In-plane stress of RbLaS2 (R-3m) as a function of biaxial strain in the (0001) plane

For RbLaS2 (R-3m), the biaxial strain in the (0001) plane is sought that gives an in-plane stress of 1.59 GPa to within 0.20 GPa. Each setting is evaluated with PBE in VASP 6.6.1. Runs can be carried out at -2, -1, +1 and +2 %, and at no other settings.

For the first run, at -2 %, the value obtained is -1.75 GPa. It is known that more stretching needs more tensile stress. With the current value too low, the search therefore continues at +1 %, where the result is 0.81 GPa. A linear estimate based on the last two results gives about +1.9 %. At +2 %, the nearest available setting, the value is 1.59 GPa. The result is close enough to the target value of 1.59 GPa, so the search ends after three runs.